# Screening crystals of four elements for a target volume per atom

Which of 13 crystals of four elements has a volume per atom of 23.940 Å³, to within 0.700 Å³? To answer this, candidates are calculated one after another with PET-OMat-S in UPET. Known values of the mean atomic mass are listed for each candidate in the table below.

\begin{tabular}{lrr}
\hline
candidate & structure & mean atomic mass (u) \\
\hline
AlGa4Sb3P2 & R3m & 73.3 \\
VWSi2Ge2 & Amm2 & 72.7 \\
Sr2RuBiO6 & Fm-3m & 58.1 \\
In4B4Sb5As3 & Pmm2 & 83.5 \\
Na3InCo2O6 & C2/m & 33.1 \\
Zn3GaNi3Pb & Amm2 & 81.1 \\
AlGaB2N4 & P3m1 & 21.8 \\
AlGa3SbP3 & Pmm2 & 56.4 \\
Ti2TaVSi4 & Pmm2 & 55.0 \\
Co2PdPbO4 & P2/m & 61.9 \\
Ti2MoCN2 & P3m1 & 38.6 \\
ZrNiRuSi2 & I-4m2 & 61.4 \\
GeBi2Te2Se2 & Imm2 & 129.1 \\
\hline
\end{tabular}

Since earlier results for crystals of four elements show a larger volume per atom mostly where the mean atomic mass is higher, the candidates are chosen with this in view.

For Ti2MoCN2, the first candidate, the volume per atom comes out as 9.954 Å³. As the result falls short of the target, the next candidate should have a higher mean atomic mass. In4B4Sb5As3, at 83.5 u, is chosen and yields 24.209 Å³. The search among the crystals is therefore complete, with this crystal meeting the target of 23.940 Å³.